I looked for the biaxial strain in its plane at which In6Se5S (single layer) has a minimum direct gap of 2.029 eV, within 0.030 eV. The runs used r2SCAN in VASP. The calculations can only be done at -1, 0, +1 and +2 %, so those are the values to pick from.

I started at +2 %. That gave 1.685 eV. Since the first setting sits at the edge of the range and fell short, only one direction is open. I ran +1 % next. The result is 1.863 eV. A straight line through the two latest results hits the target near +0.1 %. The nearest setting is 0 %, and there the result was 2.050 eV. This lies within the tolerance of the target. The search took three runs.

Here are all the runs, in the order I made them.

| strain (%) | minimum direct gap (eV) |
|---|---|
| 2 | 1.685 |
| 1 | 1.863 |
| 0 | 2.050 |